Adjusting the share of Ta replaced by Nb to set the density of Ta3CoS6 (P6_322)

This section describes a search: at which share of Ta replaced by Nb does the density of Ta3CoS6 (P6_322) come to 5.96 g/cm³, within 0.10 g/cm³? The calculations were done with PBEsol, using VASP 6.6.1. Only the settings 0, 16.7, 50, 83.3 and 100 % can be computed, and the search is restricted to these values.

A first run at 100 % yields 5.51 g/cm³.

Since the first run, at the very edge of the range, fell short of the target, the search could only move one way. The run at 83.3 % followed and returned 5.97 g/cm³.

The result lies within the tolerance, which completes the search after two runs.